# Search over strain along [0001] under uniaxial stress for a target mean nearest-neighbour distance of GaInN2 (P3m1)

Goal: a mean nearest-neighbour distance of 2.0181 Å (tolerance 0.0005 Å) for GaInN2 (P3m1), by adjusting the strain along [0001] under uniaxial stress. Method: PET-OMAD-S in UPET 0.3.1. I can only run calculations at the following settings: -1, -0.5, 0, +0.5 and +1 %.

The first run, at 0 %, gave 2.0129 Å. So far the result is too low. It is known that stretching a crystal usually moves its atoms apart. On that basis I continued with +0.5 %, which gave 2.0156 Å. The linear estimate from the two latest runs is +0.96 %. Taking the nearest setting, +1 %, I obtained 2.0184 Å. The result lies within the tolerance of the target, so no further runs are needed.